### Finding the biaxial strain in the (0001) plane at which AlGa2In2As5 (R3m) reaches a target density

Calculations with PBEsol in VASP are used to find the biaxial strain in the (0001) plane at which the density of AlGa2In2As5 (R3m) equals 4.956 g/cm³ to within 0.010 g/cm³. Only the settings 0, +1, +2 and +3 % were available for the runs.

The first run, at 0 %, gives 5.133 g/cm³. It is known that stretching a crystal usually lowers its density. With the present value too high, the next run therefore uses +2 %, which yields 4.987 g/cm³. The last step went the right way but not far enough, so the next run is at +3 %, further on. It gives 4.916 g/cm³. Neither of the adjacent settings +2 % and +3 % meets the tolerance, although the target of 4.956 g/cm³ lies between their results. The closest result belongs to +2 %, with 4.987 g/cm³. A linear estimate between the two puts the crossing at roughly +2.4 %.